### Effect of biaxial strain in the (010) plane on the mean nearest-neighbour distance of Ta2Nb2SbAs4P3 (Cm)

Target: a mean nearest-neighbour distance of 2.5789 Å for Ta2Nb2SbAs4P3 (Cm), within 0.0009 Å. Setting varied: biaxial strain in the (010) plane. Method: SevenNet-l3i5 in SevenNet 0.13.0. Values are available at -1.5, -1, -0.5 and 0 %. Other settings have no entries.

First run: at 0 %, 2.5916 Å.

The last value was too high. It is known that stretching a crystal usually moves its atoms apart. The next run therefore uses -1 %, and the result is 2.5794 Å.

The result is within the tolerance, so no further run is needed.